A target band gap among crystals of four elements

Target: a band gap of 2.53 eV, give or take 0.30 eV. Candidates: 12 crystals of four elements. Method: r2SCAN in the unnamed plane-wave code, one crystal per run.

The table lists the volume per atom of every candidate, taken from earlier calculations.

```
candidate   structure  volume per atom (Å³)
BH12C3N           R3m                   8.2
KZnPF          P4/nmm                  22.1
H6C2SO2          Cmcm                   9.6
Rb2InAgF6       Fm-3m                  17.7
KTlS2O8           R32                  14.1
Cu2ZnSnS4         I-4                  19.8
Cu2ZnSnSe4        I-4                  23.1
Ba2CaTeO6       Fm-3m                  14.9
Cs2AgBiBr6      Fm-3m                  36.5
BeCu2SiS4       I-42m                  16.6
H4CN2O        P-42_1m                   9.1
LaBeAsO        P4/nmm                  17.5
```

Earlier results for crystals of four elements show that those with a larger volume per atom mostly have a smaller band gap. That guides the choice here.

We start with Cs2AgBiBr6, which gives 1.67 eV. Since that is too low, we pick a crystal with a smaller volume per atom, namely KZnPF at 22.1 Å³. It gives 0.00 eV. The result for KZnPF moved away from the target, against the rule of thumb. So the volume per atom is not all that counts. The search goes on. Since that is too low, we pick a crystal with a smaller volume per atom, namely KTlS2O8 at 14.1 Å³. It gives 2.69 eV. That fits, so the search stops with this crystal after three runs.